Which of 8 crystals that contain cadmium has a band gap of 1.878 eV, within 0.040 eV? To answer this, we run HSE06 calculations in the unnamed code, one candidate at a time.

The following table shows the formation energy of the candidates, which earlier calculations provide.

| candidate | formation energy (eV/atom) |
|---|---|
| CdSbO3 (R3) | -1.174 |
| CdBiO3 (R3) | -0.956 |
| Cd2Ge3 (C2/m) | 0.319 |
| ZnCd5O6 (P31m) | -1.106 |
| Mg2ZnCdO4 (P3m1) | -1.963 |
| Zn2CdO3 (Cmc2_1) | -1.369 |
| ZnCd2O3 (Cmc2_1) | -1.197 |
| Cd2BiSbO6 (R3) | -1.212 |

Earlier results show a trend for crystals that contain cadmium. When their formation energy is higher, their band gap is mostly smaller, so I let this guide the choice.

1. The search opens with Cd2BiSbO6, which gives 2.870 eV.
2. This is above the target, so we pick a crystal with a higher formation energy next: CdBiO3, with a formation energy of -0.956 eV/atom. It gives 1.901 eV.

That is close enough to 1.878 eV, and the search ends with this crystal.